## Finding the pressure that gives AlB2N3 (Cmc2_1) a chosen density

Using PET-MAD-S 1.6 in UPET, we vary the pressure for AlB2N3 (Cmc2_1) until its density comes to 3.631 g/cm³, within 0.009 g/cm³. The set of possible settings is limited to 0, 4, 8, 12 and 16 GPa.

The search begins with a run at 0 GPa, which gives 3.469 g/cm³. The value so far is too low. Since pressure raises the density, the next run uses 8 GPa, which gives 3.564 g/cm³. A straight line through the two latest results hits the target at about 13.6 GPa. The closest setting is 12 GPa, with a result of 3.610 g/cm³. That moved toward the target but not far enough. The next run, at 16 GPa, gives 3.654 g/cm³. Neither 12 GPa nor 16 GPa gives a result within the tolerance, although the target of 3.631 g/cm³ lies between them and no setting lies between the two. Of these, 12 GPa is closest, with 3.610 g/cm³. Drawing a straight line between the two results, the target would be reached at about 13.9 GPa.